For CaAlSi (P-6m2), I determine with PW91 calculations in FLEUR the biaxial strain in the (0001) plane at which the Fermi velocity comes to 6.43 ×10⁵ m/s within 0.01 ×10⁵ m/s. The geometries come from an earlier relaxation with PBE, not from the method used for the properties. Only the settings 0, +0.5, +1 and +1.5 % could be computed, so the answer has to be chosen from among them.

At +1.5 %, the first calculation yields 6.58 ×10⁵ m/s.

I began at an extreme of the setting range and obtained a value above the target. That left settings on one side only, and I continued with +1 %, which yielded 6.53 ×10⁵ m/s.

A linear estimate from the last two points gives about 0.00 %. I therefore run at 0 %, the nearest available setting, and get 6.43 ×10⁵ m/s.

This is close enough to 6.43 ×10⁵ m/s to meet the tolerance, and I stopped there.

The runs are summarized below in the order in which they were made.

```
strain (%)	mean Fermi velocity (×10⁵ m/s)
1.5	6.58
1	6.53
0	6.43
```